To locate the biaxial strain in the (111) plane giving a phonon-limited electron mobility at 300 K in the strained plane of 1047.63 cm²/(V s) (within 20.00 cm²/(V s)) for BN (zinc blende), a series of PBEsol calculations was run in Quantum ESPRESSO 7.5. Mobilities combine HSE06 bands (VASP) with GGA electron–phonon couplings (Quantum ESPRESSO). The grid of settings comprised -1, -0.5, 0, +0.5 and +1 % only.

The initial setting was 0 %, giving 1140.77 cm²/(V s). A second run was needed to determine the direction, because the value was too high. At +0.5 % it gave 1051.98 cm²/(V s). This lay close enough to the target of 1047.63 cm²/(V s), and the search stopped after two runs.